Using UPET at the PET-OMat-S level, we calculate the maximum zone-centre phonon frequency without LO shift of 8 crystals of four elements one at a time until a value of 732 cm⁻¹, within 30 cm⁻¹, is found.

The volume per atom of each candidate, known from earlier calculations, is listed below.

| candidate | volume per atom (Å³) |
|---|---|
| TaWMoP3 (Amm2) | 15.02 |
| InAgAu2Sb (P3m1) | 23.24 |
| Li3NbTe2S2 (Cmm2) | 26.72 |
| NaYInAg (P4mm) | 25.50 |
| GaCuW2O8 (P2) | 11.25 |
| AlIn4BN6 (P3m1) | 13.56 |
| Sr2CoTeO6 (I4/m) | 13.00 |
| Ge3Sn2Se4S (Cm) | 25.21 |

In the case of crystals of four elements, earlier work shows that a larger volume per atom is largely associated with a lower maximum zone-centre phonon frequency without LO shift, and the search is steered accordingly.

NaYInAg is calculated first and gives 157 cm⁻¹.

Since the result lies below the target, the next candidate should have a smaller volume per atom. The choice is TaWMoP3 (15.02 Å³), giving 423 cm⁻¹.

The result is below the target, so GaCuW2O8, with a smaller volume per atom of 11.25 Å³, is calculated next and gives 817 cm⁻¹.

Joining the two most recent results with a straight line indicates a volume per atom of roughly 12.06 Å³. Sr2CoTeO6, at 13.00 Å³, is the closest remaining choice and returns 676 cm⁻¹.

On the basis of the results obtained and the rule guiding the search, the sought crystal is expected to have a volume per atom between 11.25 Å³ and 13.00 Å³. None of the remaining untested candidates falls within this interval, and the search therefore ends without a match after four runs. The closest result was obtained for Sr2CoTeO6, at 676 cm⁻¹.